For GaIn2Sb3 (I-4m2), we searched for the biaxial strain in the (001) plane yielding a density of 5.147 g/cm³ within 0.008 g/cm³, with each run calculated at the PBE level in CP2K. Runs can be carried out only at 0, +1, +2 and +3 %, with no intermediate settings.

We began at 0 %, which yields 5.298 g/cm³. With the current value too high, the choice of the next setting follows from the fact that stretching a crystal usually lowers its density. Accordingly, +1 % is calculated next and yields 5.247 g/cm³. A straight line through the last two runs reaches the target at about +3.0 %. The nearest available setting is +3 %, which gives 5.147 g/cm³. With this result inside the tolerance, the search stops, having taken three runs in total.